Looking through crystals that contain nitrogen for the required minimum direct gap

Among 11 crystals that contain nitrogen, I am looking for one with a minimum direct gap of 1.4 eV, within 0.1 eV. I calculate the minimum direct gap one candidate at a time with PBEsol in VASP 6.6.1.

Earlier calculations already provide the mean nearest-neighbour distance of each candidate. I list these values here.

| candidate | structure | mean nearest-neighbour distance (Å) |
|---|---|---|
| CsSeCN | Pnma | 1.832 |
| Al2GaB3N6 | Cm | 1.667 |
| Y3AlInN5 | Cm | 2.152 |
| SrCa2PN | P4/mmm | 2.572 |
| AlGa3In4N8 | P-4 | 1.992 |
| AlBN2 | Pmn2_1 | 1.636 |
| LaSc4InN6 | C2/m | 2.197 |
| MgGa2GeN4 | Pmm2 | 1.886 |
| Mg3BN3 | P4/mmm | 1.756 |
| Mg3Al2N4 | C2/c | 1.976 |
| Al3Ga2In3N8 | Pm | 1.941 |

For crystals that contain nitrogen, the minimum direct gap is mostly smaller where the mean nearest-neighbour distance is larger, according to earlier results. This guided my choice.

The first candidate is SrCa2PN, with a minimum direct gap of 0.3 eV.

The value is too low. So the next pick is LaSc4InN6, whose mean nearest-neighbour distance is smaller, at 2.197 Å. It gives 1.4 eV.

With this result, I have found the crystal I was looking for, after two runs.